Selecting selenium-doped crystals by change in volume per atom

For 9 selenium-doped crystals, the question is which one has a change in volume per atom of 4.53 % within 0.20 %. Runs use r2SCAN with the unnamed code, one crystal at a time. Earlier calculations give the distance to the site's neighbours of each candidate, listed below.

| candidate | crystal structure | defect | mean distance to neighbours (Å) |
|---|---|---|---|
| MgCd5S6 | P3m1 | Se-doped, cell of 36 atoms | 2.6331 |
| AlIn3BiAs3 | Amm2 | Se-doped, cell of 32 atoms | 2.7016 |
| MgPt5P | P4/mmm | Se-doped, cell of 28 atoms | 2.5122 |
| NbAu3Te4 | P-43m | Se-doped, cell of 32 atoms | 2.5953 |
| Li7TaO6 | R3 | Se-doped, cell of 56 atoms | 2.3832 |
| In2SbP | R3m | Se-doped, cell of 28 atoms | 2.7572 |
| CdAg2SiS4 | Pmn2_1 | Se-doped, cell of 32 atoms | 2.2668 |
| Ca2SiO4 | I4/mmm | Se-doped, cell of 35 atoms | 2.3119 |
| Ga2O3 | C2/m | Se-doped, cell of 40 atoms | 2.0913 |

Among selenium-doped crystals, a larger distance to the site's neighbours has mostly gone with a smaller change in volume per atom in earlier results. The choice of the next candidate relies on this, within selenium-doped crystals only.

A first calculation for Se-doped MgPt5P yields 1.49 %.

Below target, so a smaller distance to the site's neighbours is needed. Se-doped Ca2SiO4, at 2.3119 Å, gives 8.49 %.

By linear estimate from the last two results, the target lies near a distance to the site's neighbours of 2.4252 Å. The closest remaining candidate, Se-doped Li7TaO6 at 2.3832 Å, gives 4.41 %.

This crystal is the one that was looked for. No further candidates are checked.